This search uses HSE06 in VASP 6.6.1 to calculate the ionisation energy of 9 films that contain lead, one at a time, until one comes to 5.09 eV within 0.01 eV. The structures used here had been relaxed beforehand with a different method, PBEsol.

The table below shows each candidate's band gap, as found in earlier calculations.

| candidate | crystal structure | film | band gap (eV) |
|---|---|---|---|
| Ba6Sr5Pb4S15(100) | – | 11 Å, Pb at the surface | 1.63 |
| GePbSeS(100) | Pmn2_1 | 4.1 Å | 1.73 |
| PbTe(001) | rock salt | 12.9 Å | 1.50 |
| Pb3TeSe2(010) | P2_1/m | 4.4 Å | 1.94 |
| Pb3TeSeS(100) | I4mm | 4.4 Å | 1.93 |
| Sn2PbSe2S(10-10) | P-3m1 | 3.6 Å | 0.70 |
| Pb5TeSe4(110) | C2/m | 8.2 Å | 1.44 |
| Pb4TeSe2S(110) | P4mm | 9.2 Å | 0.99 |
| SnPb2Te2Se(10-10) | P-3m1 | 7.7 Å | 1.00 |

For films that contain lead, earlier data suggest the band gap and the ionisation energy mostly rise together: a larger band gap usually means a higher ionisation energy. This steers the search.

The search opens with Sn2PbSe2S(10-10), and the result is 4.79 eV.

Too low, so the next pick has a larger band gap. That is Pb5TeSe4(110), at 1.44 eV, and it comes out at 4.94 eV.

Since the value falls short, we turn to Ba6Sr5Pb4S15(100), with a larger band gap of 1.63 eV. The result is 5.10 eV.

This is the crystal we were looking for, found after three runs.